At which share of K replaced by Li does the shear modulus of KI (rock salt) reach 6.2 GPa, within 0.4 GPa? This is answered here by calculations with PET-OMAD-S in UPET. For reference, the available settings are 0, 25, 75 and 100 %, and no others.

At 0 %, the first calculation yields 5.4 GPa. Since the first run already used the outermost setting and fell short, only one side of the range is left to try. With 75 %, the value comes out at 10.0 GPa.

With the target bracketed by 0 % and 75 %, the next setting is 25 %. It yields 6.4 GPa. With this, the target of 6.2 GPa is reached within the tolerance, and no further runs are needed.